# AgPbBrO (P4/nmm): choosing the pressure to obtain a given minimum direct gap

At what pressure does the minimum direct gap of AgPbBrO (P4/nmm) come to 1.85 eV, within a tolerance of 0.03 eV? This is settled by calculations at the mTASK level in VASP 6.6.1. Structural relaxation had been carried out in advance with r2SCAN+rVV10. Calculations are, however, available only at 0, 1, 2, 3 and 4 GPa, so the answer must be drawn from these settings alone.

At 0 GPa, the calculation yields 1.33 eV. 2 GPa is taken next, because the first run, made at the outermost setting, returned a value that was too low and so left only one direction open. The value at 2 GPa is 1.61 eV.

A straight line through the last two runs reaches the target at about 3.7 GPa. The nearest available setting is 4 GPa, which gives 1.83 eV. This falls within the tolerance, and the search concludes after three runs.